## ZrV (CsCl type): matching a target volume per atom through the strain along [001] under uniaxial stress

We searched for the strain along [001] under uniaxial stress at which ZrV (CsCl type) had a volume per atom of 18.363 Å³, allowing a deviation of 0.008 Å³. All runs used PBEsol in ABINIT. We restricted ourselves to -1.2, 0, +1.2 and +2.4 %, because no calculations could be carried out at any other setting.

We started at 0 % and got 18.257 Å³.

We were too low at this stage. Since stretching a crystal usually gives it more volume, we moved to +2.4 %, on the side that should correct this. That run gave 18.364 Å³.

The value lay within the tolerance, and the search was complete after two runs.